Search over thickness of a film with (111) faces for a target band gap in Mg2C (antifluorite)

The question is at which thickness of a film with (111) faces the band gap of Mg2C (antifluorite) reaches 0.816 eV, within 0.010 eV. Calculations with LDA (VWN) in FLEUR answer it. Before these calculations, all structures had been relaxed with HSE06. Runs are available only at 9.4, 12.5, 15.7 and 18.8 Å.

The first run, at 18.8 Å, gives 0.945 eV. The starting setting was the most extreme one available. Its value exceeded the target. Settings on the far side do not exist, so the search moved the other way. With 15.7 Å, the value is 0.902 eV. The step went the right way. It did not reach the target, so 9.4 Å is next. It gives 0.693 eV. Since the target is between the results at 9.4 Å and 15.7 Å, the next run is at 12.5 Å. It gives 0.822 eV. The target of 0.816 eV is reached within the tolerance. The search ends here after four runs.

The table below lists all runs described above, in the order in which they were made.

```
thickness (Å)  band gap (eV)
18.8                   0.945
15.7                   0.902
9.4                    0.693
12.5                   0.822
```